### Finding the pressure that gives Ba3ZrTi2O9 (Pmm2) a wanted mean nearest-neighbour distance

Using PET-OMAD-S in UPET, we look for the pressure at which the mean nearest-neighbour distance of Ba3ZrTi2O9 (Pmm2) comes to 2.100 Å, with a tolerance of 0.001 Å. For this question, the available settings are 0, 1.5, 3 and 6 GPa, and we cannot compute any values in between.

At 0 GPa, our first run yields 2.112 Å. So far the result is too high. We know that pressure usually brings the atoms closer together. This points to 3 GPa, which yields 2.106 Å.

A straight line through the last two runs reaches the target at about 6.0 GPa. The nearest available setting is 6 GPa, which gives 2.100 Å. The search stops here, with three runs in total, because this value matches 2.100 Å closely enough.